# Search among crystals of space group C2 for a given minimum direct gap

Among 10 crystals of space group C2, one with a minimum direct gap of 7.3 eV (within 0.1 eV) is sought. Candidates are calculated one after the other with r2SCAN in the unnamed code.

For each candidate, volume per atom is already known from earlier calculations and is listed here:

```
candidate   volume per atom (Å³)
Si4Se7S                     26.0
Al3Ga2Sb5                   29.2
Li2Al2SeS3                  20.6
Sn4Se7S                     32.1
ScGaSi2O7                   10.8
Al3Ga2P5                    20.4
NaCuH2S2                    19.4
Ge2Se3S                     27.2
Si2CO6                      10.2
Si5Sn7                      28.3
```

Among crystals of space group C2, minimum direct gap mostly falls as volume per atom rises according to earlier results. This trend was used to pick the next candidate. For Si4Se7S, taken as the first candidate, 3.0 eV is obtained. Too low a value is obtained, so the search moves to a smaller volume per atom. Si2CO6, at 10.2 Å³, gives 7.3 eV. This is therefore the crystal that was being looked for, with the target of 7.3 eV met within tolerance.